Finding a crystal with a given Young's modulus among crystals that contain silver

Question: which of 14 crystals that contain silver has a Young's modulus of 206.36 GPa, within 7.00 GPa? The Young's modulus is calculated for one candidate at a time with PET-OMat-S in UPET. Known formation energy per candidate, taken from previous calculations:

```
candidate           formation energy (eV/atom)
MgTiTlAg (F-43m)                          0.06
GaNi2Cu2Ag3 (Pmmm)                        0.04
Al2NiCu2Ag3 (Amm2)                       -0.08
AgAu2Sn (P4/mmm)                         -0.10
Cd3CoNi3Ag (P4mm)                         0.20
ZrNbAg2 (Amm2)                            0.13
NbCo2Ag (Pm-3m)                           0.13
Rb3Ag3As2 (R-3m)                         -0.34
Co2AgIr (P3m1)                            0.21
Co6NiAg (P-6m2)                           0.18
NiAg2Sn (Pmn2_1)                          0.04
AlCuAg (P3m1)                            -0.02
Cd2Cu3AgI8 (C2)                          -0.48
AgRh3 (Cu3Au type)                        0.28
```

Guide for the search: in crystals that contain silver, earlier results pair a higher formation energy mostly with a higher Young's modulus.

1. For Al2NiCu2Ag3, calculated first, the result is 77.26 GPa.
2. Since the value is below the target, AgRh3 follows, with its higher formation energy of 0.28 eV/atom. It gives 203.54 GPa.

This crystal is the one sought. Search complete.